## A screen of crystals that contain aluminium by minimum direct gap

Which of 10 crystals that contain aluminium has a minimum direct gap of 2.253 eV, within 0.100 eV? The minimum direct gap was calculated for one candidate at a time with LDA in GPAW. The geometries were taken from an earlier relaxation performed with PBEsol. The table below lists the mean atomic mass of each candidate, which is already known.

```
candidate,structure,mean atomic mass (u)
AlGa2Sb3,Imm2,88.6
ZnAlGaO4,Imma,32.3
LuAl3N4,P3m1,39.0
YSc3Al2N6,Cm,30.1
ScAlB2N4,Pm,18.7
InAlSb2,R3m,96.3
AlGa2As2P,Imm2,57.9
Y3Al5N8,Cm,32.1
Al8As5P3,Pm,42.7
AlGa2P3,P3m1,43.2
```

For crystals that contain aluminium, earlier results indicate that the minimum direct gap is mostly smaller where the mean atomic mass is higher. The choice of candidates follows this tendency.

The first candidate is Al8As5P3, whose minimum direct gap comes out as 1.260 eV.

To raise the result, a candidate with a lower mean atomic mass is needed. ScAlB2N4, at 18.7 u, gives 2.313 eV.

This crystal meets the target within the tolerance and is the one sought.